### Memo: which of the crystals of space group P3m1 meets the wanted elastic constant C13

I am looking for a crystal among 11 crystals of space group P3m1 whose elastic constant C13 is 40.42 GPa, give or take 1.00 GPa. Each candidate is calculated separately with Stillinger-Weber in LAMMPS 22 Jul 2025.

The table below lists the volume per atom of each candidate from earlier calculations.

| candidate | volume per atom (Å³) |
|---|---|
| CdHgS2 | 24.98 |
| Cd3HgTe2Se2 | 30.70 |
| Cd6TeSe4S | 28.15 |
| Zn2Cd2Te3Se | 29.46 |
| ZnCd2Hg3Te6 | 32.79 |
| Zn6TeSeS4 | 22.02 |
| Zn5Hg3S8 | 21.68 |
| Zn2CdSe3 | 24.30 |
| Zn3Cd5SeS7 | 23.13 |
| Cd4TeS3 | 26.87 |
| ZnHgSe2 | 25.27 |

Earlier results for crystals of space group P3m1 show that those with a larger volume per atom mostly have a lower elastic constant C13. This relation guides the choice among the candidates.

First run: Cd3HgTe2Se2, giving 30.13 GPa. The value lies below the target, which points to a smaller volume per atom. The next candidate is Cd6TeSe4S, with 28.15 Å³, and it yields 29.95 GPa. This is against the rule of thumb: Cd6TeSe4S lies further from the target than before. Other factors besides volume per atom play a part, so I keep searching. Since the result is below the target, I picked a crystal with a smaller volume per atom: ZnHgSe2, at 25.27 Å³. It gives 38.66 GPa. Linear estimate from the last two results: a volume per atom of about 24.69 Å³. Nearest remaining candidate: CdHgS2, with 24.98 Å³. Result: 39.90 GPa. That is within tolerance of the target, so this is the crystal the search was for.